### Point defects in crystals that contain nitrogen screened for a target change in volume per atom

Which of the 12 point defects in crystals that contain nitrogen reaches a change in volume per atom of 2.4 %, within 0.2 %? The candidates are calculated in turn with optB88-vdW, using CP2K.

The following table gives the distance to the site's neighbours of the candidates, as obtained in earlier calculations.

| candidate | crystal structure | defect | mean distance to neighbours (Å) |
|---|---|---|---|
| VCrWN3 | P3m1 | 8.33% C | 2.11 |
| Ti2NbCN2 | Imm2 | 10% P | 2.37 |
| HfTiCN | P4mm | 12.5% Zr | 2.26 |
| TiN | rock salt | Lu-doped, cell of 32 atoms | 2.22 |
| BSbN2 | P3m1 | C-doped, cell of 32 atoms | 1.71 |
| ScAlN2 | R-3m | 25% Si | 2.75 |
| Mg2MoN2Cl | P-6m2 | Bi-doped, cell of 24 atoms | 2.48 |
| Zr5HfN6 | P-6m2 | 16.7% B | 2.35 |
| Zr2Hf3N5 | C2/m | 20% O | 2.34 |
| ZrHf2CN2 | I4mm | 10% Ti | 2.28 |
| Zr2CN | R-3m | 25% B | 2.35 |
| Ca2N | R-3m | 14.3% C | 2.49 |

For point defects in crystals that contain nitrogen, earlier results indicate that a larger distance to the site's neighbours mostly goes with a larger change in volume per atom, and the choice of candidates is guided by this. We begin with C-doped BSbN2, which gives -0.1 %. The value is below the target, which points to a larger distance to the site's neighbours. Accordingly, VCrWN3 with 8.33% C (distance to the site's neighbours 2.11 Å) is calculated and gives 0.1 %. The result falls short of the target. The next candidate therefore has a larger distance to the site's neighbours: Lu-doped TiN (2.22 Å), which gives 2.3 %. The result falls within the tolerance, and the search among the crystals stops here after three runs.